This entry follows a search among 9 crystals that contain copper for a formation energy of -0.8736 eV/atom, to within 0.0600 eV/atom. Each candidate was calculated in turn with r2SCAN+D3(BJ)-ATM in the unnamed code. For each candidate the mean atomic mass is already known. It is listed here.

```
candidate   structure  mean atomic mass (u)
GaCuO2       P6_3/mmc                  41.3
In2CuAsTe2      I-4m2                 103.9
CuBiCl4          C2/m                  69.1
SrCuO2         P4/mmm                  45.8
Al3CuP2Se2      P-4m2                  45.5
CuSbCl4          C2/m                  54.5
AlGaCu2O4        R-3m                  36.0
CuAsCl4          C2/m                  46.7
Cu2AgSn         P-6m2                  88.4
```

For crystals that contain copper, previous calculations suggest a simple rule: where the mean atomic mass is higher, the formation energy is mostly higher. The next candidate is picked accordingly.

A first calculation for AlGaCu2O4 yields a formation energy of -1.9036 eV/atom. The value falls short, which points to a crystal with a higher mean atomic mass. Next is CuBiCl4 (69.1 u), giving -0.9055 eV/atom. That matches the target of -0.8736 eV/atom, and the search ends with this crystal.